# Volume per atom of Zn4SiGeSn2N8 (P1) as a function of biaxial strain in the (001) plane

The biaxial strain in the (001) plane at which Zn4SiGeSn2N8 (P1) has a volume per atom of 12.43 Å³ (tolerance 0.02 Å³) is determined from a series of SevenNet-0 calculations with SevenNet 0.13.0. Calculations are available only at -3, -2, -1 and 0 %.

The search begins at −2 % with a result of 12.29 Å³. The result is too low. The next setting, 0 %, was taken on the side indicated by the fact that stretching a crystal usually gives it more volume. It gave 12.56 Å³.

By a linear estimate from the two latest runs, the target lies at about −1.0 %. The run is made at −1 %, the nearest possible setting, and gives 12.42 Å³. This satisfies the tolerance for the target value 12.43 Å³, and the search ends after three runs.

Below, each run described above appears in the order it was made.

| strain (%) | volume per atom (Å³) |
|---|---|
| −2 | 12.29 |
| 0 | 12.56 |
| −1 | 12.42 |